Among 8 crystals of space group P3m1, I searched for one whose density equals 3.741 g/cm³ to within 0.300 g/cm³, using PET-OMat-S calculations in UPET, one candidate at a time.

For all candidates, the mean atomic mass is known beforehand. The values are listed below.

```
candidate  mean atomic mass (u)
LiPSO                      21.5
Ga3AlN4                    36.5
ScAlIn4N6                  51.3
Co8NiRu                    63.1
Ti2VSiC4                   27.9
NiPd2WSi2                  85.3
Al5InP6                    36.3
V8Al2C3N3                  33.7
```

For crystals of space group P3m1, earlier calculations show that the density mostly rises with the mean atomic mass: a higher mean atomic mass usually comes with a higher density. This guided my choice.

1. The first candidate is ScAlIn4N6, whose density comes out as 5.710 g/cm³.
2. To bring the result down, I turned to Ga3AlN4, which has a lower mean atomic mass of 36.5 u. Its result is 5.288 g/cm³.
3. Because this is too high, I picked LiPSO next, with a lower mean atomic mass (21.5 u). The calculation yields 2.682 g/cm³.
4. Drawing a straight line through the two most recent results gives a mean atomic mass of roughly 27.6 u. I therefore calculated Ti2VSiC4 (27.9 u), the nearest candidate left, and obtained 3.816 g/cm³.

With this result, the crystal meets the target value 3.741 g/cm³, and no further candidates were needed.